## Finding the strain along [0001] under uniaxial stress at which Mn2ZnTe3 (P-3m1) reaches a target volume per atom

Here the strain along [0001] under uniaxial stress is varied until the volume per atom of Mn2ZnTe3 (P-3m1) comes to 21.98 Å³, allowing 0.01 Å³ either way. Each run is a PBEsol calculation in VASP 6.6.1. Of all the settings one might want, only -1.5, -1, -0.5 and 0 % can actually be computed.

A first run at 0 % comes out at 22.05 Å³. So far the result is too high, and because stretching a crystal usually gives it more volume, the search moves to −1 %. That run gives 21.98 Å³. That counts as a match for the target, and the search is finished after two runs.